**Finding the share of Br replaced by F that gives Cu2IBr (P3m1) a chosen mean nearest-neighbour distance**

The share of Br replaced by F is varied until the mean nearest-neighbour distance of Cu2IBr (P3m1), calculated with PBEsol in the unnamed code, lies within 0.0100 Å of 2.3388 Å. Calculations are available only at 0, 33.3, 66.7 and 100 %.

The first result, at 0 %, is 2.4641 Å.
At the first setting, which lies at one end of those available, the value is too high. It follows that the next candidate is 66.7 %. This run gives 2.2651 Å.
A linear estimate from the last two runs puts the target near 42 %. The closest available setting is 33.3 %, which gives 2.3361 Å.
That is close enough to 2.3388 Å. The search needed three runs in all.